Finding the share of Na replaced by Li that gives Na6CdCl8 (Fm-3m) the wanted volume per atom

At which share of Na replaced by Li does the volume per atom of Na6CdCl8 (Fm-3m) reach 24.62 Å³, within 0.30 Å³? To answer this, we ran PBE calculations in GPAW 26.7.0. Runs exist for 0, 33.3, 66.7, 83.3 and 100 % and for no other settings.

At 33.3 %, the first result is 22.85 Å³.

Too low so far. To see which way the value moves, we add a run at 0 %, which gives 24.51 Å³. That counts as a match for the target, and the search ends here after two runs.